Aim: the biaxial strain in the (0001) plane that brings the volume per atom of SiO2 (P6_222) to 13.88 Å³, within 0.02 Å³. Method: PBE in VASP 6.6.1. My calculations are restricted to the settings -1.2, 0, +1.2 and +2.4 %, so I cannot evaluate any value in between.

I start at 0 %. The result is 14.03 Å³.

So far the value is too high. It is known that stretching a crystal usually gives it more volume. I therefore choose -1.2 % as the next setting and obtain 13.88 Å³.

This is within the tolerance, so I stop here.